# Finding the biaxial strain in the (001) plane that gives In2SbAs (P-4m2) a set density

Goal: a density of 5.60 g/cm³ ± 0.01 g/cm³ for In2SbAs (P-4m2), by varying the biaxial strain in the (001) plane. Calculations: PET-OMAD-S, UPET 0.3.1. The search is restricted to the settings 0, +1, +2 and +3 %.

At 0 %: 5.64 g/cm³. So far the value is too high, and stretching a crystal usually lowers its density. This points to +2 %, giving 5.56 g/cm³. A straight line through the last two runs reaches the target near +1.0 %. The nearest available setting, +1 %, gives 5.60 g/cm³. This is within the tolerance of the target, so the search ends.